The aim here is to find the pressure at which the volume per atom of HfTi2MoN4 (P3m1) equals 9.74 Å³ to within 0.01 Å³. The calculations use PBEsol as implemented in VASP 6.6.1. Calculations are available only at 0, 1.5, 3, 4.5 and 6 GPa.

At 0 GPa, the starting point, the value is 9.94 Å³.

It is known that pressure lowers the volume per atom. Given a result that is too high, the search continued with 1.5 GPa, which gave 9.89 Å³.

A linear estimate from the last two runs places the target near 6.0 GPa. The closest setting that can be used is 6 GPa, and it yields 9.75 Å³.

This satisfies the tolerance around the target 9.74 Å³, and the search concludes after three runs.